**The biaxial strain in the (0001) plane at which LiBiO3 (R-3c) has the wanted mean nearest-neighbour distance**

I looked for the biaxial strain in the (0001) plane at which the mean nearest-neighbour distance of LiBiO3 (R-3c) hits 1.952 Å (tolerance 0.004 Å), using MACE-MPA-0 in MACE. Runs are only available at -2, -1, 0, +1 and +2 %.

A first run at -2 % gives 1.932 Å. So far the result is too low. Because stretching a crystal usually moves its atoms apart, the setting moves to -1 %, which gives 1.953 Å. That is close enough, so the search stops after two runs.